Which of 13 crystals that contain zinc has a volume per atom of 27.7 Å³, within 0.7 Å³? We answer this by calculating the volume per atom with PBE in the unnamed code, one candidate after the other. We already have the mean atomic mass for all candidates, as listed here.

| candidate | structure | mean atomic mass (u) |
|---|---|---|
| SrZnSn2O6 | P4/mmm | 48.6 |
| MgZnSiGeO6 | R3 | 28.6 |
| Mg5ZnAl3GaO12 | Cm | 24.1 |
| Zn3Cd4HgSe8 | Cm | 92.4 |
| Mg2Zn3CdO6 | C2 | 37.8 |
| Mg6ZnS7 | R-3m | 31.1 |
| ZnSiP2 | I-42d | 38.9 |
| Zn4CdSnO6 | Cm | 49.1 |
| Y3ZnTlP4 | P-43m | 73.4 |
| MgZn2O3 | Imm2 | 33.8 |
| Zn2Cd4TeS5 | P3m1 | 72.4 |
| Mg2Zn4Se5S | P3m1 | 61.4 |
| MgZnSi2O6 | R3 | 24.2 |

In earlier results for crystals that contain zinc, the volume per atom has mostly been larger where the mean atomic mass is higher, so the mean atomic mass serves as a guide for picking candidates.

First up is Zn4CdSnO6, with a result of 13.9 Å³.

Since the value is too low, we pick Zn3Cd4HgSe8, whose mean atomic mass is higher at 92.4 u. The calculation gives 27.4 Å³.

Its result is within the tolerance, so the search stops here with this crystal as the answer.